### Choosing from selenium vacancies in crystals that contain selenium by defect formation energy

To find which of 8 selenium vacancies in crystals that contain selenium comes within 0.05 eV of a defect formation energy of 2.03 eV, I ran rev-vdW-DF2 in VASP for one candidate at a time. The maximum shift of a host atom for each candidate, from earlier calculations:

<table>
<tr><th>candidate</th><th>crystal structure</th><th>defect</th><th>max. shift of a host atom (Å)</th></tr>
<tr><td>NbMoTeSe3</td><td>P3m1</td><td>Se vacancy (site 2 of 3), +0.8% biaxial strain in the (0001) plane, cell of 23 atoms</td><td>0.248</td></tr>
<tr><td>W3MoSe8</td><td>P-6m2</td><td>Se vacancy (site 1 of 4), cell of 35 atoms</td><td>0.095</td></tr>
<tr><td>W2Mo2Te3Se5</td><td>P3m1</td><td>Se vacancy (site 4 of 5), cell of 35 atoms</td><td>0.062</td></tr>
<tr><td>Nb2WMoSe8</td><td>Pmm2</td><td>Se vacancy (next to 2 Mo and 1 Nb), cell of 23 atoms</td><td>0.171</td></tr>
<tr><td>W2TeSe3</td><td>P3m1</td><td>Se vacancy (site 3 of 6), cell of 35 atoms</td><td>0.076</td></tr>
<tr><td>SnSe2</td><td>CdI2 type</td><td>Se vacancy, cell of 26 atoms</td><td>0.218</td></tr>
<tr><td>WMo2Se2S4</td><td>P3m1</td><td>Se vacancy (next to 3 Mo), cell of 35 atoms</td><td>0.059</td></tr>
<tr><td>Mo2TeSeS2</td><td>P3m1</td><td>Se vacancy, cell of 23 atoms</td><td>0.041</td></tr>
</table>

The choice of candidates rests on earlier results for selenium vacancies in crystals that contain selenium: those with a larger maximum shift of a host atom mostly have a lower defect formation energy.

1. The Se vacancy in SnSe2 comes first. The calculation gives 1.32 eV.
2. Too low. I moved to a smaller maximum shift of a host atom with the Se vacancy in W3MoSe8 (0.095 Å), which gives 3.05 eV.
3. The linear estimate from the last two results is a maximum shift of a host atom of about 0.168 Å. The closest remaining candidate is the Se vacancy in Nb2WMoSe8, at 0.171 Å, giving 2.88 eV.

The search is done and did not find the crystal. Judging from the rule and the three runs made, it should have a maximum shift of a host atom between 0.171 Å and 0.218 Å, and none of the candidates not yet tried lies between those values. Of what was computed, the Se vacancy in SnSe2 came closest at 1.32 eV.